# Screening crystals that contain hafnium by bulk modulus

Which of 13 crystals that contain hafnium has a bulk modulus of 286 GPa, within 4 GPa? We calculate the bulk modulus for one candidate at a time, using PET-MAD-S 1.6 in UPET.

The table below lists the mean nearest-neighbour distance of each candidate. These values come from earlier calculations.

```
candidate  structure  mean nearest-neighbour distance (Å)
ZrHfTiN3        P3m1                                 2.21
ZrHfTiN3        Imm2                                 2.20
ZrHfTi2N2       P2_1                                 2.14
ZrHfW2Mo2       Imm2                                 2.83
Hf2SiSn       P2_1/m                                 2.68
HfNbN2          Pmm2                                 2.26
Zr3Hf3CN5       P2/m                                 2.27
ZrHf3N4         R-3m                                 2.26
ZrHf2TiN4         Cm                                 2.21
Zr2HfW3N6         P3                                 2.10
ZrHfMo2N4      P-6m2                                 2.20
Hf2Ti3C5        R-3m                                 2.22
Hf3Ti2N5        C2/m                                 2.18
```

For crystals that contain hafnium, earlier results show that the mean nearest-neighbour distance and the bulk modulus mostly move in opposite ways. So a larger mean nearest-neighbour distance points to a lower bulk modulus. I chose candidates with this in mind.

First we calculate HfNbN2. It gives 263 GPa.

The result is below the target. The next candidate should have a smaller mean nearest-neighbour distance. We choose ZrHfTi2N2, at 2.14 Å. It gives 178 GPa.

With ZrHfTi2N2, we got further from the target. This does not fit the rule of thumb. The mean nearest-neighbour distance is only part of the story. The search continues. Since the result is too low, we look for a smaller mean nearest-neighbour distance. Zr2HfW3N6 has 2.10 Å. Its result is 284 GPa.

It meets the target within the tolerance. The search needed three runs to find this crystal.